Selecting from crystals that contain oxygen by shear modulus

The search covers 12 crystals that contain oxygen, with a shear modulus of 20.0 GPa, within 2.0 GPa, as the aim. One candidate at a time is calculated with rVV10 in the unnamed plane-wave code.

Earlier calculations supply the formation energy of the candidates, which the table below collects.

<table>
<tr><th>candidate</th><th>formation energy (eV/atom)</th></tr>
<tr><td>AuO2 (Cmcm)</td><td>0.083</td></tr>
<tr><td>CSO (R3m)</td><td>-0.656</td></tr>
<tr><td>CO2 (Cmce)</td><td>-1.439</td></tr>
<tr><td>GeSnO2 (P4/nmm)</td><td>-1.311</td></tr>
<tr><td>NbBr3O (C2/m)</td><td>-1.673</td></tr>
<tr><td>Te2H3C4NO (P-1)</td><td>-0.010</td></tr>
<tr><td>WMoO6 (Pm)</td><td>-2.176</td></tr>
<tr><td>ZnWO4 (C2/c)</td><td>-2.067</td></tr>
<tr><td>Ga2Fe2O5 (P-3m1)</td><td>-1.499</td></tr>
<tr><td>H13C16NO2 (P-1)</td><td>-0.252</td></tr>
<tr><td>Ag2C2SN2O (Pm)</td><td>-0.043</td></tr>
<tr><td>GeSnO2 (P4mm)</td><td>-1.319</td></tr>
</table>

Among crystals that contain oxygen, a higher formation energy has mostly come with a lower shear modulus in earlier results, which guides the selection. First, Ag2C2SN2O is calculated, giving 3.7 GPa. This result is too low, so a crystal with a lower formation energy is taken next: CSO, with a formation energy of -0.656 eV/atom. It gives 4.4 GPa. The result is too low, which points to a lower formation energy. The next candidate is therefore Ga2Fe2O5, with a formation energy of -1.499 eV/atom, and it gives 44.3 GPa. Since the result is too high, GeSnO2 (P4/nmm) is taken next, with its higher formation energy of -1.311 eV/atom. It gives 20.0 GPa. This crystal is therefore the one sought, found after four runs.